I wanted to find out which of 9 sheets that contain tellurium had an ionisation energy of 4.65 eV, within 0.03 eV. The candidates were calculated one at a time with PBE+D3(BJ) in GPAW 26.7.0. For each candidate, the band gap was known from earlier calculations. The values were as follows.

```
candidate,form,band gap (eV)
Bi2Te2Se,"parallel, Te over Bi",0.6
BiSb7Te12,2 layers,0.4
Bi2Sb4Te3Se6,single layer,0.8
SbAsTe2Se,3 layers,0.4
InTeI,single layer,2.0
MoTeS,4 layers,0.0
Bi2Te3,"turned 180°, Te over Te",0.8
Bi2SbAsTe5Se,single layer,0.5
BiSbTe3,"turned 180°, Te over a deeper Te",0.5
```

Earlier results for sheets that contain tellurium showed that those with a larger band gap mostly had a higher ionisation energy, and this was used to guide the choice of candidates.

The search began with InTeI. Its ionisation energy came out as 6.02 eV. Because the result was too high, the search turned to a smaller band gap. BiSb7Te12, with a band gap of 0.4 eV, gave 4.66 eV. This matched the target of 4.65 eV, and the search was stopped.